# Finding a crystal with a chosen electron affinity among films that contain selenium

Which of 13 films that contain selenium has an electron affinity of 3.82 eV, within 0.05 eV? We calculate the electron affinity with LDA in CP2K, one candidate at a time.

Here are the values of band gap for the candidates, known from earlier calculations.

```
candidate        crystal structure                    film  band gap (eV)
Ge3TeSeS(010)                   Cm                   4.0 Å          0.954
CdPbSeS(11-20)                 R3m                   4.0 Å          1.615
Ti2SeO3(001)                     –  9 Å, Se at the surface          1.508
Zn2TeSe(11-20)                P3m1                   4.1 Å          2.876
Bi2SeO2(101)                I4/mmm                   3.7 Å          1.498
Ge2PbSe3(001)                    –  9 Å, Ge at the surface          0.583
ZnSe(10-10)               wurtzite                   6.9 Å          1.854
Sn2SeS(100)                 Pmn2_1                   8.2 Å          0.852
CdHgSeS(11-20)                 R3m                   6.3 Å          1.106
Pb4SeS3(10-10)                R-3m                   6.1 Å          0.363
Sn3Te2Se(010)                 C2/m                  13.1 Å          0.388
ScBSe3(100)                  I-4m2                   3.6 Å          0.400
Sc2GeTe3Se(100)               Imm2                   8.6 Å          0.315
```

Among films that contain selenium, a larger band gap usually goes with a smaller electron affinity, according to earlier results. This helps us decide which candidate to try next.

Our first calculation is for Ge3TeSeS(010), with a result of 4.04 eV. The value lies above the target, so we turn to CdHgSeS(11-20), whose band gap of 1.106 eV is larger. It comes out at 4.51 eV. Here the rule of thumb did not hold, since CdHgSeS(11-20) moved the result away from the target. The band gap is only part of the picture, and the search continues. We are too high, which points to a crystal with a larger band gap. With 1.854 eV, ZnSe(10-10) fits, and it gives 3.82 eV. So this crystal is the one we were searching for, and we can stop here.